# Crystals of space group C222: selection by mean nearest-neighbour distance

Among 12 crystals of space group C222, a crystal with a mean nearest-neighbour distance of 1.9244 Å, to within 0.0400 Å, was sought. Candidates were calculated one after another with PBE, using VASP 6.6.1. The candidates are listed below together with their mean atomic mass, which was known in advance.

| candidate | mean atomic mass (u) |
|---|---|
| AlGa5As6 | 68.8 |
| NbMo2Ge6 | 80.1 |
| Cd2HgTe3 | 134.7 |
| In8AuPd | 122.2 |
| AlGa5P6 | 46.8 |
| Hf2CoRu3Si4 | 83.1 |
| TaNb3Si8 | 57.0 |
| NbSi2O6 | 27.2 |
| TiCr2Ge6 | 65.3 |
| ZrGe3O8 | 36.4 |
| Si4Ge6SnPb | 72.8 |
| AlGa5Sb6 | 92.2 |

Among crystals of space group C222, a higher mean atomic mass had been found mostly to go with a larger mean nearest-neighbour distance in earlier results. The search made use of this trend. The first candidate was AlGa5As6, whose mean nearest-neighbour distance came out as 2.4854 Å. Being too high, the result led to the choice of NbSi2O6, a crystal with a lower mean atomic mass of 27.2 u, which yielded 1.6611 Å. A straight line through the last two results put the target at a mean atomic mass of about 40.5 u. Of the candidates left, ZrGe3O8 came nearest, at 36.4 u, and it gave 1.9314 Å. With this result the search was complete, as the crystal met the target.